For KNbO3 (P4mm), which biaxial strain in the (001) plane gives a minimum direct gap of 2.132 eV, within 0.010 eV? We answer this with calculations in VASP, using LDA. Calculations can be run only at the following settings: 0, +0.75, +1.5 and +2.25 %.

A first calculation at 0 % yields 2.375 eV.
With the first setting already at the limit of the range and its result too high, every remaining candidate lies on one side. Next in line is +0.75 %, with a result of 2.285 eV.
Drawing a straight line through the last two results, we expect the target at about +2.03 %. The nearest setting we can use is +2.25 %. It gives 2.138 eV.
The value lies inside the tolerance, so the search finishes with three runs.